Here we ask which of 12 crystals of four elements comes within 0.200 g/cm³ of a density of 5.603 g/cm³. Calculations with PBEsol in GPAW 26.7.0 are run for one candidate after another. The mean atomic mass of the candidates is already available and is listed here.

```
candidate     structure  mean atomic mass (u)
Mg4ZnHgO6         P-3m1                 38.27
CaZn3SeS3          P3m1                 51.42
LiInAgPd          F-43m                 84.01
Al5SbAsP3            Pm                 42.45
ZrHfSi2O8            P2                 37.82
Al4CoNi2Cu         Pmmm                 43.47
Mg2InCuS4         I-42m                 44.40
NiRuSiGe           P2_1                 65.12
K2CuAuO4           Amm2                 50.34
Ge2Sn4Te3Se3       P3m1                103.32
LaAuBiSb           Pmm2                166.66
ZrHf2SnSe8        I-42m                 99.89
```

For crystals of four elements, earlier results point to a simple trend: the mean atomic mass and the density tend to rise together, so a higher mean atomic mass mostly means a higher density. That trend guides our choice.

First up is Al4CoNi2Cu. Its density is 6.049 g/cm³.

Too high. The next candidate should have a lower mean atomic mass, so we pick ZrHfSi2O8, with 37.82 u, and get 5.615 g/cm³.

This is the crystal that meets the target, found after two runs.